### Finding a crystal with a target volume per atom among crystals of space group P3m1

We look for a volume per atom of 25.22 Å³, within 0.60 Å³, among 12 crystals of space group P3m1, calculating one candidate at a time with PBE in Quantum ESPRESSO 7.5. Here are the candidates with their known mean atomic mass:

```
candidate    mean atomic mass (u)
Ti5NbC3N3                      34
CaCdH2Cl2O2                    32
Ti8VAlC3N3                     34
CoNiGe                         63
ZnPb2SeS2                     104
MgCd2S3                        58
AlB3N4                         14
Ti2CN                          30
Hg2SeS                        128
Ga3InN4                        48
TaMoN                          97
In2CO                          64
```

Earlier results show a rule for crystals of space group P3m1: if the mean atomic mass is higher, the volume per atom is mostly larger too. The choice follows this rule.

First comes Ga3InN4: 12.80 Å³.

Since the value is too low, the next candidate has a higher mean atomic mass: ZnPb2SeS2 with 104 u, giving 25.33 Å³.

So this is the crystal we wanted, found after two runs.